Tuning the density of NbCoRuMo (Pmmm) by biaxial strain in the (100) plane

At which biaxial strain in the (100) plane does the density of NbCoRuMo (Pmmm) reach 10.00 g/cm³, within 0.01 g/cm³? Calculations with PET-OMat-S in UPET answer this. Calculations can be run at -1, -0.5, 0, +0.5 and +1 % only.

A first run at 0 % yields 9.97 g/cm³. The current value is too low. It is known that stretching a crystal usually lowers its density. The next setting is therefore -0.5 %, giving 10.00 g/cm³. This meets the target within the tolerance. The search ends after two runs.